## TiO2 (I4_1/amd): setting the ionisation energy by changing the thickness of a film with (101) faces

For TiO2 (I4_1/amd), the thickness of a film with (101) faces is changed until the ionisation energy is 8.85 eV, within 0.02 eV. All runs are done with HSE12s in the unnamed plane-wave code. The crystal structures were relaxed beforehand with another method, HSE06. Only the values 3.5, 7, 10.5 and 14 Å can be sampled in the calculations.

At 7 Å, the first run gives 9.02 eV. Too high so far. To find the direction, a second run is made at 3.5 Å, giving 9.22 eV. That step went the wrong way. Turning back, the run at 10.5 Å gives 8.86 eV. This result lies close enough to the target of 8.85 eV. The search stops after three runs.